# Locating a target ionisation energy among films with (100) faces

The search concerns 8 films with (100) faces, of which one with an ionisation energy of 6.339 eV (within 0.060 eV) is wanted. Each ionisation energy is calculated separately with PBEsol in VASP.

Values of the mean nearest-neighbour distance, obtained in earlier calculations, are given for each candidate in the following table.

<table>
<tr><th>candidate</th><th>crystal structure</th><th>film</th><th>mean nearest-neighbour distance (Å)</th></tr>
<tr><td>RbAuS(100)</td><td>Cmcm</td><td>13.2 Å</td><td>2.6361</td></tr>
<tr><td>Ga3In2As4P(100)</td><td>I-4m2</td><td>8.2 Å</td><td>2.4683</td></tr>
<tr><td>Pb5Se3S2(100)</td><td>I4/mmm</td><td>4.3 Å</td><td>2.7692</td></tr>
<tr><td>MgSiO3(100)</td><td>C2/m</td><td>5.2 Å</td><td>1.7694</td></tr>
<tr><td>Te2Se(100)</td><td>C2</td><td>10.8 Å</td><td>2.6509</td></tr>
<tr><td>NaNO2(100)</td><td>Imm2</td><td>3.5 Å</td><td>1.5223</td></tr>
<tr><td>Ca4Bi2O(100)</td><td>I4/mmm</td><td>4.7 Å</td><td>2.6385</td></tr>
<tr><td>Mg2CdO3(100)</td><td>C2/m</td><td>19.8 Å</td><td>2.1239</td></tr>
</table>

For films with (100) faces, a larger mean nearest-neighbour distance has mostly been found together with a lower ionisation energy. The next candidate is chosen on this basis.

The search starts with Ga3In2As4P(100), giving 4.923 eV.

The value lies below the target. The next candidate, MgSiO3(100), has a smaller mean nearest-neighbour distance (1.7694 Å) and yields 6.379 eV.

This crystal matches the target of 6.339 eV, and the search is stopped.